Out of 15 crystals that contain sulfur, we want the one with a density of 4.30 g/cm³, within 0.10 g/cm³. Candidates are calculated in turn with PBE+D3(BJ), using GPAW 26.7.0.

Listed below is the known mean atomic mass for each of the candidates.

```
candidate         mean atomic mass (u)
TiReSe2S2 (Pm)                   76.02
CuS (Pmmn)                       47.80
Bi7AsS4 (P3m1)                  138.84
LiHS (Pmc2_1)                    13.34
TiMoS4 (Pm)                      45.34
ReMo2SeS5 (P3m1)                 68.60
Hf2VSe2S4 (Cm)                   77.12
Ga4Te3Se2S (Cm)                  85.17
Ga4Te2SeS (Pm)                   80.64
In4TeSe2S (Cm)                   97.11
Ta3TeS5 (Cm)                     92.31
TiPtS4 (P2/m)                    61.86
ReMo2SnS8 (P3m1)                 62.78
VSnS4 (P2/m)                     49.65
Hf5Se7S3 (Cm)                   102.76
```

We can use what is known for crystals that contain sulfur. In earlier results, those with a higher mean atomic mass mostly had a higher density, so that is how we pick.

First up is TiPtS4, which gives 5.66 g/cm³. Above the target, so a lower mean atomic mass is next: CuS with 47.80 u. Result: 5.18 g/cm³. Drawing a line through the last two points, the target sits near a mean atomic mass of 22.02 u. LiHS comes closest with 13.34 u and gives 1.49 g/cm³. Fit a straight line to the last two results and the target falls at a mean atomic mass of roughly 39.58 u. We take TiMoS4, with 45.34 u, and get 4.35 g/cm³. That is close enough to 4.30 g/cm³. This crystal is the answer, and the search took four runs.